A crystal among films that contain germanium with the target work function

I went looking among 10 films that contain germanium for one with a work function of 5.185 eV (tolerance 0.050 eV), running VASP with PBEsol on one candidate after another.

I already had the mean nearest-neighbour distance of every candidate from previous calculations, listed below.

```
candidate        crystal structure                     film  mean nearest-neighbour distance (Å)
Si3GeC2(100)                  Imm2                    4.8 Å                                 1.94
ZrTiSi3Ge(100)                  C2                    6.5 Å                                 2.55
Al2Ru2Ge(001)                    –  14 Å, Ge at the surface                                 2.54
Pt2SiGe(100)                  Pmma                    9.8 Å                                 2.45
NiPdSiGe(110)                 Pmm2                    9.3 Å                                 2.40
LiGe(001)                 I4_1/amd                    5.7 Å                                 2.73
CoGe(110)                CsCl type                    8.2 Å                                 2.41
TiNbGe2(010)                  Cmmm                    9.4 Å                                 2.60
LaCuGe(11-20)             P6_3/mmc                    4.3 Å                                 2.56
Pd6Si2Ge(10-10)              P-62m                   11.3 Å                                 2.41
```

The choice was guided by earlier results on films that contain germanium: those with a larger mean nearest-neighbour distance mostly have a smaller work function.

I started with CoGe(110), whose work function came out at 4.692 eV. As the last result was too low, the search moved to a smaller mean nearest-neighbour distance and took NiPdSiGe(110) (2.40 Å), giving 4.708 eV. That was too low. I tried Si3GeC2(100) next, with a mean nearest-neighbour distance of 1.94 Å, which is smaller, and found 5.200 eV. So this one fits, and I did not need to look further.